Here there are 10 crystals that contain indium, and the goal is the one whose formation energy comes to -0.9346 eV/atom, within 0.0300 eV/atom. Each candidate is calculated separately with LDA, using CP2K. From earlier calculations we already know the volume per atom of each candidate, which is listed here:

```
candidate,volume per atom (Å³)
GaInSb2 (R-3m),24.816
In3SbTe3Se3 (Pm),27.089
GaIn4Sb5 (Imm2),32.504
GaInGe2Te5 (P3m1),26.806
Ga3InP4 (P-43m),20.946
GaIn2N3 (Cmc2_1),13.770
AlGa2In9N12 (P31m),14.160
GaInAs2 (P3m1),24.895
InS (rock salt),21.241
ScAlIn2N4 (Cm),13.559
```

What guides the choice is a trend in earlier results for crystals that contain indium: where the volume per atom is larger, the formation energy is mostly higher too.

The first candidate is GaIn4Sb5, with a formation energy of -0.1096 eV/atom. The value lies above the target. A crystal with a smaller volume per atom should help, so AlGa2In9N12 (14.160 Å³) is next, giving -0.3697 eV/atom. The result is too high, so a crystal with a smaller volume per atom comes next: ScAlIn2N4, with a volume per atom of 13.559 Å³. It gives -0.9809 eV/atom. The value is too low. The next choice is therefore GaIn2N3, which has a larger volume per atom of 13.770 Å³, and its result is -0.3941 eV/atom. If you put the results up on the board next to the rule that guided the search, they say the volume per atom of the crystal we are looking for ought to lie between 13.559 Å³ and 13.770 Å³. When we check the candidates we have not tried yet, though, none of them lands in that range. The nearest result was -0.9809 eV/atom, which came from ScAlIn2N4.